This entry searches 9 crystals of three elements for an elastic constant C33 of 65 GPa within 5 GPa, calculating one candidate at a time by SevenNet-l3i5+D3(BJ) in SevenNet.

From earlier calculations, the candidates have the mean nearest-neighbour distances shown here.

```
candidate          mean nearest-neighbour distance (Å)
GaInP2 (P3m1)                                   2.4119
Y3AlO6 (R3)                                     2.0390
Cs3MgCl5 (I4/mcm)                               2.8506
LuScO3 (R-3c)                                   2.0162
Cs3CdCl5 (I4/mcm)                               2.9275
HfSeS (P3m1)                                    2.5815
Li2BiCl5 (I4/m)                                 2.4329
GaInSb2 (P3m1)                                  2.7027
GaInAs2 (P3m1)                                  2.5228
```

I choose candidates with the help of earlier results for crystals of three elements: in these, the mean nearest-neighbour distance and the elastic constant C33 mostly move in opposite directions, so a larger mean nearest-neighbour distance points to a lower elastic constant C33.

I start with GaInP2 and obtain 136 GPa.

Since the result lies above the target, I choose a candidate with a larger mean nearest-neighbour distance. It is Cs3MgCl5 (2.8506 Å), and the result is 21 GPa.

A straight line through the last two results puts the target at a mean nearest-neighbour distance of about 2.6827 Å. Of the candidates left, GaInSb2 comes nearest with 2.7027 Å, and it gives 65 GPa.

The search is complete after three runs, since this is the crystal sought.